We searched 8 sheets that contain iron for an energy above the bulk of 0.59 J/m² within 0.01 J/m², calculating one candidate at a time with PBE+D3(BJ) in GPAW. Below are the mean nearest-neighbour distances of the candidates, as found in earlier calculations.

```
candidate          form  mean nearest-neighbour distance (Å)
FeTe           3 layers                               2.5574
FeCoO4         2 layers                               1.8828
Fe2AsCl    single layer                               2.4356
Nb4FeSe8   single layer                               2.4997
Fe2PBr     single layer                               2.3702
Fe2TeSe        3 layers                               2.4370
FeS        single layer                               2.1733
Fe2AsI     single layer                               2.5030
```

Earlier results for sheets that contain iron show that those with a larger mean nearest-neighbour distance mostly have a higher energy above the bulk, which guides the choice.

The search begins with FeS, at 0.48 J/m².

Below the target, hence Fe2PBr next, whose mean nearest-neighbour distance of 2.3702 Å is larger. Result: 0.52 J/m².

Since the value is too low, we pick Nb4FeSe8 with its larger mean nearest-neighbour distance (2.4997 Å) and obtain 0.61 J/m².

Above the target, hence Fe2TeSe next, whose mean nearest-neighbour distance of 2.4370 Å is smaller. Result: 0.59 J/m².

The result is within tolerance, so this is the crystal sought, and the search ends after four runs.